We determine the pressure at which Nb4P3C (Pmmm) attains a lattice parameter c of 7.1968 Å to within 0.0100 Å, using PET-MAD-S 1.6 in UPET. Runs can be carried out only at 0, 5, 10, 15 and 20 GPa, with no intermediate settings.

The search begins at 10 GPa, with a result of 7.1371 Å. The value obtained so far is too low. It is known that pressure usually shortens the lattice parameters, so the search moves to 5 GPa and obtains 7.1938 Å. The result is close enough to the target of 7.1968 Å, so no further runs are needed.